# Which of the films with (110) faces has the ionisation energy we want

Goal: find, among 10 films with (110) faces, a crystal with an ionisation energy of 5.39 eV, within 0.10 eV. We run HSE06@PBE in GPAW 26.7.0 on one candidate at a time. All structures had already been relaxed with r2SCAN before these calculations. Let's start from what we have: the band gap of every candidate, known from earlier calculations.

| candidate | crystal structure | film | band gap (eV) |
|---|---|---|---|
| ZnO(110) | P4_2/mnm | 13.7 Å | 2.7 |
| SrC2(110) | I4/mmm | 11.6 Å | 3.0 |
| MgGeP2(110) | I-42d | 6.1 Å | 1.3 |
| Rb2ICl(110) | P4/mmm | 5.8 Å | 4.6 |
| BeSe(110) | zinc blende | 9.2 Å | 3.1 |
| BAs(110) | zinc blende | 22.0 Å | 1.0 |
| ZrSiO4(110) | I4_1/amd | 4.7 Å | 5.9 |
| Nb2O5(110) | C2/m | 3.7 Å | 4.5 |
| AlSb(110) | zinc blende | 4.4 Å | 2.1 |
| BN(110) | zinc blende | 15.3 Å | 4.0 |

In films with (110) faces, the trend from earlier results is that the ionisation energy is mostly higher where the band gap is larger. We'll let that guide the choice.

1. Our first calculation is for BN(110), and it gives 7.58 eV.
2. Too high. Next is MgGeP2(110), whose band gap is smaller at 1.3 eV, and it gives 5.73 eV.
3. Since the result is above the target, we pick BAs(110) with its smaller band gap of 1.0 eV. That gives 5.41 eV.

This one meets the target of 5.39 eV within the tolerance, which makes it the crystal we were after.